For LiPtSi (half-Heusler) I look for the biaxial strain in the (001) plane that brings the Fermi velocity to 8.254 ×10⁵ m/s within 0.020 ×10⁵ m/s. The runs are PBEsol calculations done in GPAW 26.7.0. The available settings are limited to 0, +1, +2 and +3 %. No other settings can be run.

I start at 0 % and obtain 8.381 ×10⁵ m/s.

I began at an extreme setting, and the value came out too high. That leaves the settings on a single side, and of these I take +1 % next. The result is 8.310 ×10⁵ m/s.

On a straight line through the last two runs the target lies at about +1.8 %, so I go to +2 %, the nearest setting on offer. It gives 8.219 ×10⁵ m/s.

I end the search without a match. Between +1 % and +2 %, two neighbouring settings, the result passes 8.254 ×10⁵ m/s, yet both fall outside the tolerance. Of the two, +2 % comes closest with 8.219 ×10⁵ m/s. Interpolating linearly, I place the target at about +1.6 %.